The question is at which share of Cd replaced by Hg the formation energy of ZnCd5Te3Se3 (Cm) comes to -0.457 eV/atom, within 0.020 eV/atom. It was answered by calculations with SevenNet-l3i5 using SevenNet. Calculations can be performed only at the following settings: 0, 20, 60, 80 and 100 %.

A first run was made at 0 % and gave -0.535 eV/atom. Since the first run, at the outermost setting, gave too low a value, only one direction was left open. Accordingly, 60 % was examined next, and -0.353 eV/atom was obtained. According to a straight line through the two latest results, the target lies at about 26 %. At 20 %, the nearest possible setting, -0.468 eV/atom was obtained. With this, the target was reached to within the tolerance after three runs in total.

A complete list of the runs, arranged in order of execution, is given in the following table.

```
share replaced (%)  formation energy (eV/atom)
0                                       -0.535
60                                      -0.353
20                                      -0.468
```